We looked among 10 crystals of three elements for one whose minimum direct gap came to 5.6 eV, within 0.1 eV, calculating one candidate after another with HSE06@PBE in GPAW. The atomic positions and cells came from an earlier relaxation with PBEsol. Before the search, the mean atomic mass was on hand for all candidates:

<table>
<tr><th>candidate</th><th>structure</th><th>mean atomic mass (u)</th></tr>
<tr><td>MgAs2O6</td><td>P4_2/mnm</td><td>30.0</td></tr>
<tr><td>CsInO2</td><td>P6_3/mmc</td><td>69.9</td></tr>
<tr><td>SrMg2As2</td><td>P-3m1</td><td>57.2</td></tr>
<tr><td>Rb2PtC2</td><td>P-3m1</td><td>78.0</td></tr>
<tr><td>AlIn2Sb3</td><td>Cm</td><td>103.7</td></tr>
<tr><td>WBi2O6</td><td>Cmce</td><td>77.5</td></tr>
<tr><td>ZrZnO3</td><td>R3c</td><td>40.9</td></tr>
<tr><td>HfSi2N4</td><td>Cc</td><td>41.5</td></tr>
<tr><td>Ga2AsP</td><td>I-42d</td><td>61.3</td></tr>
<tr><td>ZnN2O6</td><td>Pa-3</td><td>21.0</td></tr>
</table>

Previous calculations on crystals of three elements had shown a tendency for the minimum direct gap to be smaller when the mean atomic mass was higher. That tendency guided which candidate came next. The calculation for HfSi2N4, the first candidate, gave 3.3 eV. Too low, and the search moved to a lower mean atomic mass, choosing ZnN2O6 (21.0 u), which gave 5.6 eV. The match was close enough to 5.6 eV, and the search among the crystals ended with this one.